The aim of this part was to find the biaxial strain in the (0001) plane at which the band gap of La2O3 (P-3m1) reached 3.55 eV, within 0.01 eV. To answer this, calculations were run with PBEsol in VASP. We were able to run the calculations at 0, +0.75, +1.5 and +2.25 % and at no other settings.

The search began at 0 %, with a result of 3.78 eV. The value from the first run was too high, and that run had been made at one end of the range of settings. This left only settings on one side, and of these +0.75 % was run next, giving 3.70 eV.

From a straight line through the two most recent runs, the target lay at about +2.16 %. The next run was made at +2.25 %, the nearest available setting, and gave 3.55 eV. Since this lay within the tolerance, no further runs were needed, and three runs had been made in total.

All the runs described above are listed in the table below, in the order in which they were carried out.

```
strain (%)  band gap (eV)
0                    3.78
0.75                 3.70
2.25                 3.55
```